The aim of this part was to find the share of Zr replaced by Ti at which the volume per atom of ZrO2 (P4_2/nmc) reached 10.053 Å³, within 0.050 Å³. To answer this, calculations were run with PET-OMAD-S in UPET. For this question, the available settings were 0, 25, 50 and 75 %, and each run used one of these values.

The first setting tried was 25 %, and the result was 10.887 Å³. The value was above the target. Since one run could not show the direction, a second run was made at 50 %, which gave 10.591 Å³. A linear estimate from the last two runs put the target at about 95 %. The closest setting available was 75 %, and the run there gave 10.087 Å³. This was within the tolerance of the target, so the search ended.